For AlGa3Sb3As (Amm2), the aim is to locate the biaxial strain in the (001) plane at which the mean nearest-neighbour distance equals 2.6086 Å within 0.0020 Å. The runs below were done with PBE in VASP. For this question the available runs cover -1.2, 0, +1.2 and +2.4 % only.

The first run, at -1.2 %, gives 2.5849 Å. The value so far is too low, and since stretching a crystal usually moves its atoms apart, the next setting to try is +1.2 %, which gives 2.6079 Å. This meets the target of 2.6086 Å within the tolerance, and the search is complete.